## Al4TeSe2S (P3m1): setting the band gap by biaxial strain in the (0001) plane

The question is which biaxial strain in the (0001) plane brings the band gap of Al4TeSe2S (P3m1) to 0.454 eV, within 0.030 eV. Calculations with PBE+D3(BJ) in VASP 6.6.1 answer it. The available settings are -1.5, -0.75, 0, +0.75 and +1.5 %. No others can be run.

The search starts at 0 %. The result is 0.728 eV.

That is too high. The direction is not yet clear, so a second run follows at +0.75 %. It gives 0.852 eV.

The linear estimate from the last two runs is about -1.66 %. The closest setting on offer is -1.5 %. The result is 0.458 eV.

This is close enough to 0.454 eV. The search is complete.